**Finding the thickness of a film with (11-20) faces that gives GaInF6 (R-3) the wanted minimum direct gap**

At what thickness of a film with (11-20) faces does the minimum direct gap of GaInF6 (R-3) come to 3.7 eV (within 0.1 eV)? To find out, we ran LDA calculations in CP2K. The crystal structures had been relaxed with r2SCAN before these calculations. Only a fixed set of settings is available for runs, namely 5.2, 7.8, 10.3 and 12.9 Å.

Our first run is at 7.8 Å, with a result of 3.2 eV. That falls short of the target. To see which way to go we need a second run, at 10.3 Å, and it gives 3.1 eV. That moved away from the target, so we switch to the other side and try 5.2 Å. The result is 3.7 eV. With that, the result is inside the tolerance and no further runs are needed.